A crystal with a target formation energy from a set of crystals that contain barium

We screen 9 crystals that contain barium for a formation energy of -0.46 eV/atom, within 0.10 eV/atom, calculating one candidate after another with r2SCAN in the unnamed plane-wave code. Each candidate's mean atomic mass is already available, as listed below.

```
candidate	structure	mean atomic mass (u)
Ba3ZrNb2O9	P-3m1	56
BaW2Se6	C2/m	109
Ba2ZrTiO6	P4/mmm	51
BaSrTi2O6	I4mm	42
Ba2Sn3O8	C2/m	58
Ba4Mg2In2Si3Ge	Fmm2	82
BaSrHf2O6	Imm2	68
Ba3SrH6Se12N2	P-6	62
Ba3O	P6_3/mcm	107
```

Earlier results for crystals that contain barium show that those with a higher mean atomic mass mostly have a higher formation energy, which guides the choice.

The formation energy of Ba2Sn3O8, the first candidate, comes out as -2.28 eV/atom. Too low, so we move to a higher mean atomic mass: Ba4Mg2In2Si3Ge, with 82 u, gives -0.46 eV/atom. The target of -0.46 eV/atom is met by Ba4Mg2In2Si3Ge, at -0.46 eV/atom, after two runs.